**Screening crystals of space group R3m by minimum direct gap**

We looked for a crystal among 11 crystals of space group R3m whose minimum direct gap is 0.85 eV, within 0.08 eV, calculating one candidate at a time using revPBE in SIESTA. The crystal structures were relaxed beforehand with PBEsol, a different method from the one used for the values here.

The mean atomic mass of every candidate is already known and is listed below.

```
candidate	mean atomic mass (u)
K2TaNbO6	44.8
Sc2AlIn2N5	41.7
Ge2SiN4	32.8
Si6GeC7	23.2
ScZnAlO4	28.8
GaInP2	61.6
AlIn3Sb4	107.3
Sc2In2BN5	40.0
HfGe2N4	54.3
SrCaPt3O8	64.7
Zn4HgS5	62.2
```

Earlier data on crystals of space group R3m point the way here. Those with a higher mean atomic mass mostly show a smaller minimum direct gap. The search begins with HfGe2N4, which gives 1.03 eV. The result lies above the target. We therefore moved to a higher mean atomic mass and tried GaInP2 (61.6 u), which gives 0.89 eV. The search is finished: this is the crystal that was sought, found after two runs.